Which pressure gives Si4SnC5 (I-4m2) a density of 4.50 g/cm³, within 0.01 g/cm³? We address this with PET-OMat-S calculations in UPET. Calculations are available only at 0, 5, 10 and 15 GPa.

We begin with 0 GPa, which gives 4.20 g/cm³. The result to date is too low. The next step follows from the fact that pressure raises the density. Setting 5 GPa gives 4.31 g/cm³. Fitting a straight line to the last two points gives roughly 13.6 GPa. The nearest setting we can use is 15 GPa. It returns 4.50 g/cm³. The target, 4.50 g/cm³, is thus met within the tolerance. In total the search took three runs.